At which strain along [111] under uniaxial stress does the density of BaZrO3 (cubic perovskite) reach 6.223 g/cm³, within 0.007 g/cm³? We answer this with PET-MAD-S 1.6 calculations in UPET. In this exercise, calculations are limited to -2.4, -1.2, 0, +1.2 and +2.4 %.

Our first run is at -2.4 %. The result is 6.260 g/cm³. So far the value is too high. Since stretching a crystal usually lowers its density, the next run uses -1.2 %, which gives 6.224 g/cm³. This lies within the tolerance of the target, so no further runs are needed.